This search looks for the biaxial strain in the (001) plane that gives Pb2SeS (P4/mmm) a volume per atom of 29.333 Å³. The tolerance is 0.100 Å³. Each run uses PET-MAD-S 1.6 in UPET. Only -2.4, -1.2, 0, +1.2 and +2.4 % can be used. Other settings are not available for runs.

First run: at 0 %, the value is 28.162 Å³. The value so far is too low. It is known that stretching a crystal usually gives it more volume. The next setting is therefore +1.2 %. It gives 28.743 Å³.

A linear estimate from the last two runs points to about +2.4 %. The closest setting that can be used is +2.4 %. The result there is 29.332 Å³. The target is met. The search ends here, after three runs.